We want the minimum direct gap of Ba2TiPbO6 (Fm-3m) to be 1.649 eV, give or take 0.020 eV. The setting we change is the biaxial strain in the (001) plane. Each run is a PBEsol calculation in Quantum ESPRESSO. Pick from -3.6, -2.4, -1.2 and 0 %. Those are the only settings we can run.

Our first setting is −1.2 %. It gives 1.785 eV. Too high. We do not yet know which way the setting should move. A second run at −3.6 % gives 2.079 eV. From the last two runs, a linear estimate puts the target at about −0.1 %. We take 0 %, the closest available. It gives 1.648 eV. Good, that is within the tolerance. No more runs are needed.

For reference, the table collects every run described so far. They appear in the order they were made.

```
strain (%)  minimum direct gap (eV)
−1.2                          1.785
−3.6                          2.079
0                             1.648
```